The aim is to find the strain along [11-20] under uniaxial stress at which InCuSn2O6 (R3) has a transverse strain of -0.759 % (tolerance 0.080 %). Calculations were run with vdW-DF-cx in SIESTA. The available settings are limited to -2, -1, +1 and +2 %.

A first calculation at -1 % returns 0.399 %. The current value is too high, and a crystal that is stretched in one direction usually shrinks across it. The search therefore continued with +1 %, which produced -0.410 %. The last two runs, joined by a straight line, point to about +1.9 %. Taking the nearest available setting, +2 %, gives -0.799 %. This is within the tolerance of the target, so the search ends here.